We look among 10 crystals of space group P4/mmm for an effective electron mass of 0.38 mₑ within 0.02 mₑ, calculating one candidate after another with PBE in GPAW 26.7.0.

From earlier calculations, the candidates have the following band gaps.

```
candidate  band gap (eV)
BaSrHf2O6           3.63
HfPbSO2             1.45
Cs2SnPbI6           0.84
BaSrTi2O6           1.78
CaSc2HfO6           1.68
In2ICl              1.04
Mg2HfTiO6           0.63
LiGaO2              0.43
Na2BrF              4.48
BaSrZr2O6           3.22
```

Among crystals of space group P4/mmm, a larger band gap has mostly gone with a larger effective electron mass in earlier results, and the choice follows this. For CaSc2HfO6, tried first, the effective electron mass comes out at 0.63 mₑ. Too high, hence Mg2HfTiO6, with band gap 0.63 eV, which is smaller. It gives 0.27 mₑ. By a straight line through the last two results, the target lies at a band gap of about 0.95 eV, so In2ICl (1.04 eV) is next: 0.38 mₑ. So this crystal is the one sought.